# Tuning the product of resistivity and mean free path of LiAg (CsCl type) through the biaxial strain in the (110) plane

We look for the biaxial strain in the (110) plane that gives LiAg (CsCl type) a product of resistivity and mean free path of 9.898 ×10⁻¹⁶ Ω m², within 0.010 ×10⁻¹⁶ Ω m², using r2SCAN calculations in the unnamed code. The available runs cover -1, 0, +1 and +2 % and nothing in between.

At 0 %, the first calculation yields 9.768 ×10⁻¹⁶ Ω m². The value is below the target. One point gives no direction, so we try +1 % next and get 9.902 ×10⁻¹⁶ Ω m². This result falls inside the tolerance, and the search stops here.